The aim is to find the biaxial strain in the (001) plane at which TaNb3N4 (Pmm2) has a density of 10.51 g/cm³, within 0.02 g/cm³. The density is calculated with PET-OMAD-S in UPET 0.3.1. Calculations are available only at -3, -2, -1 and 0 %.

The first run, at 0 %, gives 10.25 g/cm³. Given that stretching a crystal usually lowers its density and that the present value is too low, the next run uses -1 %. Its result is 10.38 g/cm³.

The last two runs, joined by a straight line, point to about -2.0 %. At -2 %, the nearest available setting, the result is 10.50 g/cm³. This meets the target of 10.51 g/cm³ within the tolerance, and no further runs are needed.